For AlGaInP3 (Imm2), the biaxial strain in the (001) plane is varied until the minimum direct gap comes to 2.36 eV within 0.02 eV. Runs use GPAW 26.7.0 with GLLB-SC. Before these calculations, each structure was relaxed with PBE. The available settings are -1.5, 0, +1.5 and +3 %. Runs at other settings are not possible.

Run 1 at +1.5 %: 2.25 eV. This is too low, and one run does not show which way to go, so a second run is made at −1.5 %. It gives 2.45 eV. The linear estimate from the last two runs is about −0.1 %. The next run uses the nearest available setting, 0 %, and gives 2.36 eV. That is close enough to 2.36 eV, and no further runs are made.